The aim is to find the strain along [100] under uniaxial stress at which Mo4Se7S (Pm) has a volume per atom of 20.19 Å³, to within 0.03 Å³. Calculations use PET-MAD-S 1.6+D3(BJ) in UPET. The choice of setting is limited to -2.4, -1.2, 0, +1.2 and +2.4 %.

At 0 %, the first run gives 20.38 Å³. The current result is too high. It is known that stretching a crystal usually gives it more volume. This points to -2.4 %, which gives 20.04 Å³. A straight line through the last two runs reaches the target at about -1.3 %. The nearest available setting is -1.2 %. It gives 20.20 Å³. This is within the tolerance, so the search ends.